The question here is which pressure brings the volume per atom of CaMg2Sb2 (P-3m1) to 23.39 Å³, with a tolerance of 0.20 Å³. The runs were done with LDA in GPAW. The set of possible settings is limited to 0, 2, 4, 6 and 8 GPa.

The first run, at 0 GPa, gives 26.76 Å³.

The value so far is too high. Since pressure lowers the volume per atom, the next run uses 4 GPa, which gives 24.84 Å³.

We are closer, but not there yet. Going further, to 8 GPa, gives 23.44 Å³.

This meets the target of 23.39 Å³ within the tolerance, so no further runs are needed. In total the search took three runs.

The following table gives each of these runs in turn, from first to last.

```
pressure (GPa)  volume per atom (Å³)
0                              26.76
4                              24.84
8                              23.44
```